**Finding the biaxial strain in the (100) plane that gives ZrHfGe2O8 (I-4) a chosen density**

The question is which biaxial strain in the (100) plane brings the density of ZrHfGe2O8 (I-4) to 6.84 g/cm³, within 0.01 g/cm³. Calculations with MACE-MPA-0 in MACE 0.3.16 answer it. Runs are possible only at -1, 0, +1 and +2 %.

Starting at 0 % yields 7.01 g/cm³.

So far the result is too high. Since stretching a crystal usually lowers its density, the next setting is +2 %. It gave 6.84 g/cm³. The value falls inside the tolerance. The search took two runs in all.